Among 11 crystals that contain lanthanum, the aim was to find one whose band gap is 3.5 eV, give or take 0.2 eV. Each candidate was calculated in turn with LDA, using CP2K. The crystal structures themselves come from an earlier relaxation with PBE.

For guidance, the table below gives the known mean atomic mass of each candidate.

| candidate | structure | mean atomic mass (u) |
|---|---|---|
| LaGaO3 | Pnma | 51.3 |
| LaMgTlMoO6 | F-43m | 56.0 |
| LaAlGe | I4_1md | 79.5 |
| La4MgS6O | P6_3mc | 65.7 |
| La2ScTiO6 | P4/mmm | 46.7 |
| LaBO3 | P2_1/m | 39.5 |
| LaN | rock salt | 76.5 |
| LaIn3B4O12 | R32 | 35.9 |
| LaYO3 | P2_1/m | 55.2 |
| CaLaScO4 | I4mm | 41.1 |
| LaAlO3 | cubic perovskite | 42.8 |

I chose candidates with one trend in mind: in earlier results for crystals that contain lanthanum, those with a higher mean atomic mass tend to have a smaller band gap.

1. The first candidate was LaMgTlMoO6, with a band gap of 1.2 eV.
2. That is too low, so the next candidate had a lower mean atomic mass: LaBO3, at 39.5 u. It gave 4.3 eV.
3. A straight line through the last two results puts the target at a mean atomic mass of about 43.8 u. Of those left, LaAlO3 comes nearest with 42.8 u, and it gave 3.2 eV.
4. Fitting a straight line to the last two results gives a mean atomic mass of 41.9 u or so for the target. Among the rest, CaLaScO4 is closest at 41.1 u, and its value came to 3.4 eV.

This crystal fits the target, so no further candidates needed checking.